### Screening crystals of three elements by minimum direct gap

We searched 16 crystals of three elements for a minimum direct gap of 2.170 eV (tolerance 0.200 eV), calculating one candidate after another with G0W0@PBE in VASP. Before the calculations, the structures were relaxed using PBEsol. For all candidates the mean atomic mass is already available:

```json
[
  {"candidate": "AlB2P3", "structure": "Imm2", "mean atomic mass (u)": 23.6},
  {"candidate": "ZnCd2S3", "structure": "P3m1", "mean atomic mass (u)": 64.4},
  {"candidate": "NaSnN", "structure": "P6_3mc", "mean atomic mass (u)": 51.9},
  {"candidate": "In3AsP2", "structure": "Imm2", "mean atomic mass (u)": 80.2},
  {"candidate": "MgZn3O4", "structure": "Amm2", "mean atomic mass (u)": 35.6},
  {"candidate": "BaSrF4", "structure": "R-3m", "mean atomic mass (u)": 50.2},
  {"candidate": "BaLiSb", "structure": "P6_3/mmc", "mean atomic mass (u)": 88.7},
  {"candidate": "MgAl2C2", "structure": "P-3m1", "mean atomic mass (u)": 20.5},
  {"candidate": "MgZnO2", "structure": "I-42d", "mean atomic mass (u)": 30.4},
  {"candidate": "Al3As2P", "structure": "Cmc2_1", "mean atomic mass (u)": 43.6},
  {"candidate": "HfTi3O8", "structure": "C2/m", "mean atomic mass (u)": 37.5},
  {"candidate": "SrMgGe", "structure": "half-Heusler", "mean atomic mass (u)": 61.5},
  {"candidate": "HfTi3O8", "structure": "Cm", "mean atomic mass (u)": 37.5},
  {"candidate": "ScGaO3", "structure": "R3m", "mean atomic mass (u)": 32.5},
  {"candidate": "Al2SbAs", "structure": "Pmn2_1", "mean atomic mass (u)": 62.7},
  {"candidate": "ScAlO3", "structure": "Cm", "mean atomic mass (u)": 24.0}
]
```

For crystals of three elements, earlier results show that a higher mean atomic mass mostly goes with a smaller minimum direct gap. The choice of candidate follows this.

The search starts with HfTi3O8 (C2/m), giving 3.346 eV. The result is above the target, so we moved to BaSrF4, whose mean atomic mass is higher at 50.2 u. It gives 9.884 eV. The result for BaSrF4 moved away from the target, against the rule of thumb, so the mean atomic mass is not all that counts. The search continues. With the value too high, the next choice is BaLiSb, which has a higher mean atomic mass of 88.7 u and gives 1.340 eV. The last two results, taken on a straight line, point to a mean atomic mass near 85.0 u. Next is In3AsP2, closest at 80.2 u. It gives 0.816 eV. The rule of thumb fails for In3AsP2, whose result moved away from the target. Clearly the mean atomic mass is not the whole story, and the search continues. Since the value falls short, we chose ZnCd2S3, with a lower mean atomic mass of 64.4 u, and obtained 2.134 eV. So this is the one, and the search is complete after five runs.